It is asked at which strain along [001] under uniaxial stress the mean nearest-neighbour distance of SrNbO3 (cubic perovskite) reaches 2.158 Å, within 0.001 Å. The question is answered by calculations with PBEsol in VASP 6.6.1. The settings open to calculation are restricted to -3, -2, -1 and 0 %.

The starting point is 0 %, for which 2.175 Å is found. The value obtained so far is too high. Since stretching a crystal usually moves its atoms apart, the next run is made at −1 %, which gives 2.167 Å.

If the last two runs are joined by a straight line, the target is reached at about −2.1 %. The nearest setting that can be used is −2 %, where the value is 2.158 Å. The tolerance is thereby met, and no further runs are needed.